For GeO2 (P3_221), we search for the biaxial strain in the (0001) plane that brings the minimum optical phonon frequency to 106.4 cm⁻¹, accepting any result within 0.7 cm⁻¹. All runs use PBE in VASP 6.6.1. Runs are available at -1.2, 0, +1.2 and +2.4 % and at no other settings.

The search opens with a run at 0 %, which gives 111.6 cm⁻¹. The result is too high, but a single run says nothing about which way to go. A second run at +2.4 % gives 103.0 cm⁻¹. At +1.2 %, the available setting closest to the linear estimate of +1.5 % from the last two runs, the result is 106.2 cm⁻¹. The result is close enough to the target of 106.4 cm⁻¹, and no further runs are needed.